We seek the pressure at which the volume per atom of Si2Ge (Imm2) reaches 20.61 Å³ within 0.02 Å³, using calculations with PET-OMAD-S in UPET 0.3.1. Computations were restricted to 0, 0.5, 1 and 2 GPa.

The first run, at 0 GPa, gives 20.79 Å³. 0.5 GPa is chosen next because the value is too high and pressure lowers the volume per atom. It gives 20.66 Å³.

Right direction, but not far enough. The next run, at 1 GPa, gives 20.54 Å³. Between the neighbouring settings 0.5 GPa and 1 GPa the result passes the target of 20.61 Å³, yet neither run is within tolerance. The nearest result is 20.66 Å³, from 0.5 GPa. Interpolating linearly gives about 0.71 GPa for the target.